Which of 12 crystals of space group P6_3/mmc has a transverse speed of sound of 2.82 km/s, within 0.20 km/s? We calculate the transverse speed of sound with PBEsol in Quantum ESPRESSO, one candidate at a time.

Here is the mean atomic mass of each candidate. These values are already known.

```
candidate,mean atomic mass (u)
Pt,195.08
BaNa2,61.10
ZrOs2,157.23
Hf2SN2,83.41
LiTaO2,54.97
LiBC,9.92
Nb2SiAs,72.20
RbAuTe,136.68
InCuO2,52.59
ScAl3C3,23.13
SrIF,77.84
KNbS2,49.03
```

Earlier results for crystals of space group P6_3/mmc link the two properties the opposite way: a higher mean atomic mass mostly comes with a lower transverse speed of sound. This holds for crystals of space group P6_3/mmc, and we use it to guide the choice.

We begin with LiBC and get 7.88 km/s. Too high. The next candidate should have a higher mean atomic mass. We choose ZrOs2, whose mean atomic mass is 157.23 u, and get 2.49 km/s. A straight line through the last two results puts the target at a mean atomic mass of about 148.21 u. Of the crystals left, RbAuTe comes nearest, at 136.68 u. It gives 1.44 km/s. The rule of thumb fails for RbAuTe. Its result is further from the target. Other things matter besides the mean atomic mass. We go on. We are below the target. So we look for a lower mean atomic mass. Hf2SN2, at 83.41 u, gives 2.83 km/s. It meets the target within the tolerance. We have found our crystal.